Goal: a minimum direct gap of 0.805 eV for SiGe (Pmma), within 0.020 eV, set by biaxial strain in the (010) plane. All runs are HSEsol calculations in VASP. Structural relaxation was done separately, with PBEsol, before these runs. Runs are possible only at 0, +1, +2 and +3 %.

At +2 %, the result is 0.901 eV. The result exceeds the target. A second run at +1 %, to find the direction, gives 1.038 eV. The last two runs, joined by a straight line, meet the target at roughly +2.7 %. The next run is at +3 %: 0.791 eV. The target is met within the tolerance, which ends the search.

The table below lists all runs described above, in the order in which they were made.

| strain (%) | minimum direct gap (eV) |
|---|---|
| 2 | 0.901 |
| 1 | 1.038 |
| 3 | 0.791 |